## Finding the strain along [0001] under uniaxial stress that gives Si3N4 (P31c) the wanted minimum direct gap

For Si3N4 (P31c), we look for the strain along [0001] under uniaxial stress at which the minimum direct gap comes to 4.76 eV, allowing 0.03 eV either way. We use LDA in SIESTA for each calculation. A different method, PBE, was used earlier to relax the crystal structures. Only the settings -2.4, -1.2, 0, +1.2 and +2.4 % can be used for the runs, so we have to pick from this list.

We start at -2.4 % and get 4.18 eV. Here is what we know so far: the first run used the end of the range, and its value is too low. The remaining settings all lie on one side of it. Trying 0 % next, we get 4.51 eV. We moved in the right direction, but not far enough yet. The next run is at +1.2 %, and it gives 4.65 eV. Following a straight line through the last two runs, the target should be at about +2.1 %. So we try +2.4 %, the nearest available setting, and get 4.78 eV. This falls within the tolerance, so the search is finished.

The runs described so far are gathered in the table below, from first to last.

```
strain (%)  minimum direct gap (eV)
-2.4                           4.18
0                              4.51
1.2                            4.65
2.4                            4.78
```